We want to find the pressure at which ZrTiPb2O6 (P4/mmm) has a density of 8.40 g/cm³, to within 0.01 g/cm³. The calculations are done with PET-OMAD-S in UPET. Keep in mind that calculations are possible at 0, 1.5, 3 and 4.5 GPa and at no other settings.

The first run, at 0 GPa, gives 8.19 g/cm³. Known from physics: pressure raises the density. With the current value too low, the search moves to 3 GPa and obtains 8.33 g/cm³.

From a linear estimate through the two most recent runs, the target should lie at about 4.5 GPa. The next run is at 4.5 GPa, the nearest available setting, and gives 8.40 g/cm³. Since this value is within the tolerance, we stop here, after three runs.